**A crystal of required electron affinity, sought among sheets that contain lead**

The 8 sheets that contain lead considered here are calculated one at a time with r2SCAN+rVV10 in VASP, until one gives an electron affinity of 4.22 eV within 0.07 eV. All structures used here had first been relaxed with rev-vdW-DF2. The following table gives, for each candidate, the band gap as found in earlier calculations.

\begin{tabular}{lrr}
\hline
candidate & form & band gap (eV) \\
\hline
PbBi2Te4 & single layer & 1.32 \\
Sn2PbO3 & 2 layers & 1.65 \\
PbC2O4 & 2 layers & 3.23 \\
SnPbO2 & 2 layers & 1.59 \\
PbBi2Se4 & 2 layers & 0.71 \\
GePbO2 & 2 layers & 2.28 \\
PbO & 4 layers & 2.14 \\
PbSb2Te4 & 2 layers & 0.52 \\
\hline
\end{tabular}

For sheets that contain lead, earlier calculations indicate that the electron affinity is mostly smaller where the band gap is larger. The selection of candidates follows this trend.

1. The search begins with PbBi2Se4, which gives 5.07 eV.
2. With the result above the target, SnPbO2 follows, having a band gap of 1.59 eV, which is larger. Its result is 2.80 eV.
3. A linear estimate from the last two results places the target near a band gap of 1.04 eV. The closest remaining candidate is PbBi2Te4, at 1.32 eV, which yields 4.32 eV.

The search ended without a match. On the results so far and the rule that guided the search, the wanted crystal should have a band gap between 1.32 eV and 1.59 eV, but none of the untried candidates falls within that range. The closest result was that of PbBi2Te4, at 4.32 eV.